CaO (rock salt): finding the pressure that gives the wanted volume per atom

This page records a search for the pressure that brings the volume per atom of CaO (rock salt) to 12.37 Å³ (tolerance 0.07 Å³), using PET-OMAD-S in UPET. The only settings available for runs are 0, 4, 8, 12 and 16 GPa.

I started at 0 GPa, which gives 13.54 Å³. The result so far is too high. Since pressure lowers the volume per atom, I moved to 4 GPa, which gives 13.08 Å³. From a linear estimate over the last two runs, the target should be near 10.2 GPa. The nearest setting I can use is 12 GPa: 12.37 Å³. This lies within the tolerance, which ends the search after three runs.